Matching a set minimum optical phonon frequency for MgGeN2 (R-3m) by varying the strain along [0001] under uniaxial stress

At which strain along [0001] under uniaxial stress does the minimum optical phonon frequency of MgGeN2 (R-3m) come to 206.31 cm⁻¹, within 0.80 cm⁻¹? Calculations with PBE, run in VASP, are used to find out. The settings open to calculation are limited to -1.6, -0.8, 0, +0.8 and +1.6 %.

The first run, at 0 %, gives 202.75 cm⁻¹. This lies below the target. To establish the direction, a second run is carried out at +1.6 %, which gives 194.64 cm⁻¹. On a linear estimate from the two latest runs, the target lies near -0.70 %. The nearest setting is -0.8 %, giving 206.73 cm⁻¹. As this is within the tolerance around the target, the search ends.

Each calculation mentioned above appears in the following table, ordered as it was run.

| strain (%) | min. optical phonon at Γ (cm⁻¹) |
|---|---|
| 0 | 202.75 |
| 1.6 | 194.64 |
| -0.8 | 206.73 |